At which biaxial strain in the (0001) plane does the mean nearest-neighbour distance of SnSeS (P6_3mc) reach 2.6515 Å? We allow a tolerance of 0.0010 Å and find the answer with PBE+D3(BJ) calculations in VASP. We cannot choose any setting we like here. The only ones we can run are -0.8, 0, +0.8 and +1.6 %.

We begin at 0 %. This first run gives 2.6435 Å. The value so far is too low. We know that stretching a crystal usually moves its atoms apart, so the next setting should lie on the side this points to. We try +0.8 %, which gives 2.6520 Å. That result lies within the tolerance, and we can stop here. The search took two runs. Interpolation between the calculated points puts the exact value of 2.6515 Å at about +0.753 %.